The question addressed here was at which strain along [0001] under uniaxial stress the volume per atom of Sc2AlN3 (P-3m1) would equal 10.50 Å³ to within 0.01 Å³. It was answered with r2SCAN calculations in VASP. The grid of settings comprised -1.6, -0.8, 0, +0.8 and +1.6 % only.

The initial setting was 0 %, giving 10.39 Å³. The result was too low. It is known that stretching a crystal usually gives it more volume. The search therefore moved to +0.8 %, and this run gave 10.45 Å³. From the last two points, a linear estimate put the target at roughly +1.47 %. The closest setting, +1.6 %, was used next and gave 10.51 Å³. The result met the target of 10.50 Å³ within the tolerance, so no further runs were made.